Sought: a crystal, out of 11 crystals of space group I-4m2, whose effective electron mass is within 0.030 mₑ of 0.182 mₑ. Method: r2SCAN. Program: VASP 6.6.1. One candidate per run.

The candidates and their band gap, taken from earlier calculations:

<table>
<tr><th>candidate</th><th>band gap (eV)</th></tr>
<tr><td>Mg3Hg2Te5</td><td>1.0</td></tr>
<tr><td>AlIn2As2P</td><td>1.1</td></tr>
<tr><td>Be2Cd3Se4S</td><td>1.5</td></tr>
<tr><td>AlGa2As3</td><td>1.4</td></tr>
<tr><td>Sc2AsPO8</td><td>4.9</td></tr>
<tr><td>HfSiO4</td><td>4.5</td></tr>
<tr><td>MgCd4Se5</td><td>1.4</td></tr>
<tr><td>Mg3Hg2S5</td><td>1.4</td></tr>
<tr><td>YAl2In2N5</td><td>1.3</td></tr>
<tr><td>Hf2SiSnO8</td><td>4.2</td></tr>
<tr><td>Mg3Hg2Se5</td><td>1.0</td></tr>
</table>

The selection uses a trend seen in earlier results for crystals of space group I-4m2: a larger band gap mostly comes with a larger effective electron mass. The first candidate is Hf2SiSnO8. Its effective electron mass comes out as 0.583 mₑ. The value is above the target. The next candidate, Be2Cd3Se4S, has a smaller band gap (1.5 eV) and gives 0.157 mₑ. This meets the target within the tolerance, and the search among the crystals ends here.